We seek the biaxial strain in the (0001) plane at which the density of Zn12WMo (R-3m) equals 8.232 g/cm³ to within 0.030 g/cm³. The calculations use PBE as implemented in VASP 6.6.1. Runs are limited to -4.5, -3, -1.5 and 0 %, and no intermediate settings are available.

The initial calculation at 0 % yields 7.705 g/cm³. Physically, stretching a crystal usually lowers its density. As the value so far is too low, the next run was made with -1.5 %, which yields 7.879 g/cm³.

Drawing a straight line through the two most recent points gives about -4.5 % for the target. The closest setting we can use is -4.5 %, and it yields 8.248 g/cm³. This agrees with the target of 8.232 g/cm³ within the tolerance, and the search ends after three runs.